Out of 8 crystals of space group C2/m, which one has a maximum zone-centre phonon frequency without LO shift of 786.5 cm⁻¹ (within 20.0 cm⁻¹)? To find out, we calculated the maximum zone-centre phonon frequency without LO shift for the candidates one after the other, using PBE in VASP. For each candidate, the volume per atom is known from previous calculations:

```
candidate  volume per atom (Å³)
Mg4ZnSe5                  20.58
Hf4CN3                    11.89
Ni3P2Cl2                  15.35
BaSrCuO3                  16.33
SiSn3O8                   11.34
Mg4ZnO5                    9.70
Ti3SiO8                    9.99
Mg4ZnS5                   17.60
```

Previous results for crystals of space group C2/m suggest that the volume per atom and the maximum zone-centre phonon frequency without LO shift tend to move in opposite directions: a larger volume per atom mostly means a lower maximum zone-centre phonon frequency without LO shift. We let this guide our choice.

The first candidate is Mg4ZnSe5, and its maximum zone-centre phonon frequency without LO shift comes out as 262.0 cm⁻¹.

The value is below the target, so we picked Ti3SiO8, which has a smaller volume per atom (9.99 Å³). Its result is 794.2 cm⁻¹.

So this is the crystal we were looking for.